**MgO (rock salt): adjusting shear strain between [001] and [110] to reach a set band gap**

Task: find the shear strain between [001] and [110] at which the band gap of MgO (rock salt) reaches 6.57 eV, within 0.01 eV. Calculations with HSE06 in VASP answer this. At 0, +1.8, +3.6 and +5.4 % a run is possible, and at no other setting.

Starting at +3.6 % yields 6.42 eV. That is too low. One run cannot show which way to go, so a second one follows at +1.8 %. It gives 6.49 eV. A straight line through the last two runs reaches the target near -0.3 %. The nearest available setting is 0 %, which gives 6.56 eV. That is within the tolerance of the target, so the search ends.